## Setting the Fermi velocity of LaS (rock salt) by pressure

For LaS (rock salt), we look for the pressure that brings the Fermi velocity to 7.429 ×10⁵ m/s, to within 0.008 ×10⁵ m/s, using PBEsol calculations in VASP 6.6.1. For this, the options are 0, 0.5, 1 and 1.5 GPa, with nothing outside that list.

We start at 0.5 GPa, which gives 7.374 ×10⁵ m/s.

This is too low, and the right direction is not yet known. At 1 GPa, the second run gives 7.414 ×10⁵ m/s.

Still not far enough, although the direction was right. At 1.5 GPa, the result is 7.454 ×10⁵ m/s.

No setting hits the target. 1 GPa and 1.5 GPa are neighbouring settings whose results bracket 7.429 ×10⁵ m/s, but neither is within tolerance. The closer one is 1 GPa, at 7.414 ×10⁵ m/s, and a straight line between the two results crosses 7.429 ×10⁵ m/s at about 1.19 GPa.